Searching crystals of space group P-3m1 for a given transverse speed of sound

The aim is a crystal with a transverse speed of sound of 1.18 km/s, within 0.10 km/s, chosen from 8 crystals of space group P-3m1. Candidates are calculated one by one with PET-OMat-S in UPET 0.3.1.

I start from the volume per atom of the candidates, which is known from earlier calculations:

| candidate | volume per atom (Å³) |
|---|---|
| In2CuAuSn4 | 26.5 |
| CoPtTe2 | 19.9 |
| ZnNiSb2 | 20.2 |
| HfTiNbN3 | 10.8 |
| GeSn2S3 | 23.3 |
| Nb2BiAsS4 | 20.9 |
| Sc2InN3 | 12.0 |
| Ni2CuAuSn2 | 15.7 |

I rely on a pattern seen earlier for crystals of space group P-3m1: those with a larger volume per atom mostly show a lower transverse speed of sound.

My first choice is CoPtTe2, with a result of 1.54 km/s. That is too high, so I turn to a crystal with a larger volume per atom: Nb2BiAsS4, at 20.9 Å³. It gives 2.24 km/s. The rule of thumb does not hold for Nb2BiAsS4, whose result moved away from the target. Evidently the volume per atom is not everything. The search goes on. Since the value lies above the target, I choose a crystal with a larger volume per atom. This is In2CuAuSn4 (26.5 Å³), which gives 1.15 km/s. This is near enough to 1.18 km/s, and I take this crystal as the one sought.